Search over biaxial strain in the (0001) plane for a target in-plane stress in VBO3 (R-3c)

The task was to find the biaxial strain in the (0001) plane at which the in-plane stress of VBO3 (R-3c) reached 10.23 GPa, within 1.00 GPa. This was determined with PBEsol calculations in Quantum ESPRESSO. No runs could be made outside the settings -2.4, -1.2, +1.2 and +2.4 %.

The starting point was +1.2 %. The result was 4.87 GPa. Because more stretching needs more tensile stress, and because the value so far was too low, the search continued with +2.4 %. This run gave 9.54 GPa. The result met the target of 10.23 GPa within the tolerance, so no further runs were made.